### A crystal with a set electron affinity, sought among sheets that contain selenium

Which of 9 sheets that contain selenium has an electron affinity of 4.88 eV, to within 0.06 eV? To answer this, the electron affinity is calculated for one candidate at a time, with PBEsol in VASP. The calculations use structures that had previously been relaxed with PBE.

The following table shows the band gap of the candidates, as found in earlier calculations.

```
candidate,band gap (eV)
GeSe,1.08
As4Se5S,1.80
GeSnSe4,0.22
Bi4Sb2Te3Se6,0.82
WMoSe2S2,1.49
Ga3TeSe2,1.51
InSbTe2Se,0.53
Ge4Se3S,1.15
Ga3TeSeS,1.61
```

Earlier results for sheets that contain selenium show that those with a larger band gap mostly have a smaller electron affinity. This guides the choice of the next candidate.

Starting with GeSnSe4, we obtain an electron affinity of 5.62 eV. That is too high, so the next candidate is a crystal with a larger band gap: Bi4Sb2Te3Se6, whose band gap is 0.82 eV. It gives 4.92 eV. The result fits the target, so this is the crystal in question. In all, two runs were made.